The task is to identify which of 14 crystals of space group R-3m has a band gap of 1.29 eV, within 0.30 eV. The band gap is calculated for one candidate at a time with GLLB-SC in GPAW. All crystal structures had been relaxed with HSE06 before the present calculations were made. Known values of the mean atomic mass for the candidates are as follows.

```
candidate,mean atomic mass (u)
HgCN2,60.2
ScCuS2,43.2
GaAgO2,52.4
BaSiF6,34.9
ScCuSe2,66.6
MgCN2,16.1
ZnCN2,26.4
InAgO2,63.7
SrZrN2,51.7
CdCN2,38.1
CuScO2,35.1
BaSnF6,46.3
GaCuO2,41.3
BaGeF6,40.5
```

The selection relies on a trend seen in earlier results for crystals of space group R-3m: those with a higher mean atomic mass mostly have a smaller band gap.

A first calculation, for GaAgO2, gives 1.60 eV. With the result too high, a candidate with a higher mean atomic mass is selected, namely HgCN2 at 60.2 u. It yields 1.71 eV. Against the expected tendency, HgCN2 gives a result further from the target. The mean atomic mass evidently does not determine the outcome on its own, and the search proceeds. To lower the result, the next crystal has a higher mean atomic mass: InAgO2, at 63.7 u. Its calculation gives 1.37 eV. This crystal matches the target of 1.29 eV within the tolerance. The search ends after three runs.